The question here is which of 12 crystals that contain tin reaches a volume per atom of 24.257 Å³, give or take 0.300 Å³. We calculated the volume per atom one candidate at a time, using rev-vdW-DF2 in VASP 6.6.1. The table below lists the mean atomic mass of each candidate, which we already know.

```
candidate   structure  mean atomic mass (u)
GeSn3S8          P2/m                    57
CaSnCl4        P4/nmm                    50
GeSnS2             P1                    64
Zn3Sn5O8         P4mm                    57
LaSnO          P4/nmm                    91
ZnSnTeSe        P-6m2                    98
Pt3SnTe8         C2/m                   144
PtSnSe4          P2/m                   105
WSnTe2S2        P-6m2                   104
GeSnTe2        P2_1/m                   112
Sn3Se2S4         P3m1                    71
Hg3SnTeSe3       P4mm                   136
```

For crystals that contain tin, a higher mean atomic mass usually goes along with a larger volume per atom, based on earlier results. This helped us choose the next candidate.

The first candidate is Hg3SnTeSe3, and its volume per atom comes out as 25.847 Å³. This is higher than we want, so we went to GeSnTe2, whose mean atomic mass of 112 u is lower. We get 30.111 Å³. For GeSnTe2, the result moved away from the target, against the rule of thumb, so the mean atomic mass is not all that counts. We carried on with the search. Since the result is too high, the next choice is Sn3Se2S4, with a lower mean atomic mass of 71 u. The calculation gives 24.098 Å³. This crystal fits the target of 24.257 Å³, and the search ends after three runs.